Y (hcp): the biaxial strain in the (0001) plane for a given maximum zone-centre phonon frequency without LO shift

The task is to find the biaxial strain in the (0001) plane at which Y (hcp) has a maximum zone-centre phonon frequency without LO shift of 153 cm⁻¹, within 1 cm⁻¹. The calculations use r2SCAN in VASP. Results can be obtained at -2, -1, 0, +1 and +2 % only.

A first calculation at +1 % yields 161 cm⁻¹. The value is too high. A single run gives no direction, so the next try is at −1 %. The result is 156 cm⁻¹. Joined by a straight line, the last two runs reach the target at about −2.2 %. So the next run is at −2 %, the nearest setting available. It gives 153 cm⁻¹. The result is close enough to the target. No further runs are needed.